This search seeks the biaxial strain in the (001) plane at which the density of MgSe (rock salt) equals 4.093 g/cm³ within 0.010 g/cm³, computed with PET-OMAD-S in UPET 0.3.1. The accessible settings are restricted to -1.2, 0, +1.2 and +2.4 %.

Starting at -1.2 % gives 4.322 g/cm³. The current value is too high, and stretching a crystal usually lowers its density. The search therefore moves to +1.2 %, with 4.170 g/cm³. The linear estimate is about +2.4 %. Its nearest available setting, +2.4 %, returns 4.096 g/cm³. This meets the target of 4.093 g/cm³ within tolerance, ending the search after three runs.